This search concerned the biaxial strain in the (0001) plane needed for ZrHf2CN (R3m) to reach a mean nearest-neighbour distance of 2.2380 Å, within 0.0009 Å. The mean nearest-neighbour distance was calculated with PET-MAD-S 1.6, using UPET. Only the settings -1.5, -1, -0.5 and 0 % were available for the runs.

The search began at −1.5 %, which gave 2.2286 Å. Because stretching a crystal usually moves its atoms apart, and the value obtained so far was too low, the appropriate next setting was −1 %. It gave 2.2320 Å. A linear estimate from the last two runs put the target at about −0.12 %, so the next run was made at the nearest available setting, 0 %. It gave 2.2406 Å. Drawing a straight line through the last two results placed the target near −0.30 %. The closest setting available was −0.5 %, and it gave 2.2360 Å. Although the target of 2.2380 Å fell between the results for the neighbouring settings −0.5 % and 0 %, both missed it by more than the tolerance. The best of them was −0.5 %, which gave 2.2360 Å. A linear estimate put the target at about −0.28 %.